Which of 9 crystals that contain barium has a Young's modulus of 226.59 GPa, within 6.00 GPa? The Young's modulus is calculated with MACE-MPA-0 in MACE, one candidate at a time.

Earlier calculations have already determined the formation energy of each candidate. These values are listed here.

```
candidate            formation energy (eV/atom)
BaAgBi (P6_3/mmc)                       −0.6662
Ba3ZrSn2O9 (Cmmm)                       −2.6848
BaScSiGe (Amm2)                         −0.4830
Ba2ZrPbO6 (Fm-3m)                       −2.6196
Ba2ScCu3O7 (Pmmm)                       −1.8918
Ba2NbRuO6 (Fm-3m)                       −2.5049
BaInAuAs2 (P3m1)                        −0.5854
Ba2ScSbO6 (Fm-3m)                       −2.8241
Ba3ZrPb2O9 (P4/mmm)                     −2.3457
```

For crystals that contain barium, earlier results suggest that a higher formation energy usually comes with a lower Young's modulus, so the choice follows that trend.

1. For Ba2NbRuO6, chosen first, the result is 173.53 GPa.
2. A candidate with a lower formation energy should bring the value up. The next one is Ba3ZrSn2O9, whose formation energy is −2.6848 eV/atom, and it gives 205.55 GPa.
3. Linear estimate from the last two results: the target should lie at a formation energy near −2.8030 eV/atom. The closest remaining candidate is Ba2ScSbO6, with −2.8241 eV/atom. Its result is 226.11 GPa.

With a result this close to 226.59 GPa, this crystal is the one looked for, and the search is complete.